The aim was to find, among 8 crystals that contain oxygen, a crystal whose longitudinal speed of sound equals 9.9 km/s to within 0.2 km/s. Each candidate was calculated in turn using r2SCAN in VASP 6.6.1. The volume per atom of each candidate, as obtained in earlier calculations, appears in the table below.

| candidate | volume per atom (Å³) |
|---|---|
| BeTeO4 (I-4) | 14.807 |
| Ba2InOsO6 (Fm-3m) | 14.050 |
| Gd2O3 (P-4m2) | 16.310 |
| Al3GaO6 (R3) | 8.779 |
| TiSi3O8 (Pmmm) | 8.495 |
| CaO (rock salt) | 13.879 |
| Si2CO6 (C2) | 10.283 |
| AlGaO3 (cubic perovskite) | 9.518 |

For crystals that contain oxygen, previous calculations indicate that those with a larger volume per atom mostly have a lower longitudinal speed of sound, and the next candidate was chosen on this basis. The first candidate, Si2CO6, gave a longitudinal speed of sound of 7.8 km/s. The result lies below the target. The next candidate, Al3GaO6, has a smaller volume per atom (8.779 Å³) and gave 9.8 km/s. As the value lies within the tolerance, this is the crystal sought, found after two runs.